We want to know at which pressure the band gap of WS2 (R3m) comes to 0.586 eV, give or take 0.010 eV. The calculations were done with LDA in ABINIT. The structures used here come from an earlier relaxation with PBE+D3(BJ), not with the method used for these values. Keep in mind that we can run it at 0, 1.5, 3 and 4.5 GPa, and at no other setting.

The first run was at 0 GPa, with a result of 0.831 eV. Next comes 3 GPa, with a result of 0.651 eV. The reason for this choice is that the first run, at an end of the available settings, gave a value that was too high, which leaves only one side open. A linear estimate from the last two runs gives about 4.1 GPa. The next run was therefore at 4.5 GPa, the nearest available setting, with a result of 0.584 eV. This result is close enough to 0.586 eV, so no further runs are needed. The search took three runs in total.